The question is which of 12 crystals that contain selenium reaches a minimum direct gap of 2.62 eV, within 0.07 eV. Each candidate is calculated in turn, with WC in GPAW. Before these calculations, the structures had been relaxed with PBEsol. The mean atomic mass is already known for each candidate:

| candidate | mean atomic mass (u) |
|---|---|
| Ba3SeS2 (P-3m1) | 92.5 |
| Zn5Te4Se (I-4) | 91.6 |
| Cd2SeS (Pmc2_1) | 84.0 |
| Si3SnSe8 (P-4) | 69.6 |
| MgZn2Se2S (I-4m2) | 57.5 |
| Zn2CdSe2S (I-4m2) | 72.2 |
| ZnCd2Te2Se (I-4m2) | 104.1 |
| TiSeS (I2_12_12_1) | 53.0 |
| ZnHgSeS (R3m) | 94.3 |
| LiIn2AgSe4 (I-4) | 82.5 |
| Mg5Te4Se (I-4) | 71.1 |
| Sr3SeS2 (P-3m1) | 67.7 |

Guide for the search: in earlier results for crystals that contain selenium, the minimum direct gap is mostly smaller where the mean atomic mass is higher.

ZnCd2Te2Se is calculated first. The minimum direct gap is 0.57 eV. Below the target. Next candidate: Sr3SeS2, with a lower mean atomic mass of 67.7 u. Result: 2.64 eV. With 2.64 eV, Sr3SeS2 meets the target. The search ends after two runs.